The aim was to find the biaxial strain in the (001) plane at which the in-plane stress of Ga2CdGeN4 (I-4) reached 1.5 GPa, within 0.3 GPa. This was answered with PBEsol calculations in VASP. No runs were possible between or beyond the listed settings, which were -1.5, -0.75, +0.75 and +1.5 %.

At -0.75 %, the first run gave -1.7 GPa. The next setting, +1.5 %, was chosen on the side indicated by the fact that more stretching needs more tensile stress, as the value so far was too low. It gave 3.2 GPa. A straight line through the last two runs reached the target at about +0.72 %. The nearest setting available, +0.75 %, gave 1.6 GPa. With this the target was reached within the tolerance. The search took three runs in total.